The question is at which strain along [0001] under uniaxial stress the transverse strain of GeSn (wurtzite) reaches 0.5 %, within 0.1 %. Calculations with PBEsol in the unnamed code answer it. No settings other than -2.4, -1.2, +1.2 and +2.4 % were accessible to the calculations.

Starting at +1.2 %, the result is -0.2 %. It is known that a crystal that is stretched in one direction usually shrinks across it. As the current value is too low, the next run uses -2.4 % and gives 0.5 %. This is close enough to the target, and two runs suffice.